For CdHgS2 (P3m1), the pressure giving a band gap of 0.257 eV, to within 0.006 eV, was sought through a series of calculations with PBEsol in VASP. Calculations could be carried out only at 0, 2, 4 and 6 GPa.

At 0 GPa, the starting point, the result was 0.163 eV. At the outermost setting, the first run had returned a value below the target. The search continued on the one remaining side with 2 GPa, which gave 0.212 eV. A linear estimate from the last two runs gave about 3.8 GPa, and the calculation was therefore made at 4 GPa, the nearest setting, yielding 0.254 eV. This met the tolerance, and the search stopped after three runs.